Which of 12 crystals of space group Fm-3m had a band gap of 3.213 eV, within 0.100 eV? To find out, we calculated the band gap of one candidate at a time, using PBE0@PBE in GPAW 26.7.0. The structures used here came from an earlier relaxation with PBE.

To guide the search, we used the mean atomic mass, which was already known for all candidates. The table below gives it.

```
candidate   mean atomic mass (u)
Cs6TeSF2                     100
Cs2InAgCl6                    70
NaLaHf2O6                     61
NaLaZr2O6                     44
Cs2NaYCl6                     59
Cs2NaInCl6                    62
BaSrHf2O6                     68
Rb2YAuCl6                     67
Rb2TeCl6                      57
Sr2SbPO6                      42
Cs2AgSbCl6                    71
Cs2PbCl6                      76
```

Among crystals of space group Fm-3m, a higher mean atomic mass had mostly gone together with a smaller band gap in earlier results. This pattern helped us decide which candidate to try.

The search started with Rb2YAuCl6. The calculation gave 4.202 eV. The result was above the target. We therefore picked Cs2AgSbCl6, with a higher mean atomic mass of 71 u, and got 3.076 eV. From a linear estimate through the last two points, the target lay near a mean atomic mass of 71 u. The nearest candidate left was Cs2InAgCl6, with 70 u. Its result was 3.153 eV. That was close enough, and we had found the crystal we were after.